Which biaxial strain in the (001) plane gives Al2GeSe (I-42d) a band gap of 1.32 eV, within 0.01 eV, is the question here, and calculations with r2SCAN+D3(BJ) in GPAW settle it. We restrict the runs to -2.4, -1.6, -0.8 and 0 %, and no intermediate settings are computed.

At -1.6 %, the first calculation yields 1.39 eV.
The first value is too high, but the way down is not yet clear. A run at 0 % gives 1.52 eV.
Drawing a straight line through the two latest results puts the target near -2.46 %. At -2.4 %, the closest setting on offer, the result is 1.32 eV.
This is within the tolerance of the target value, so the search ends.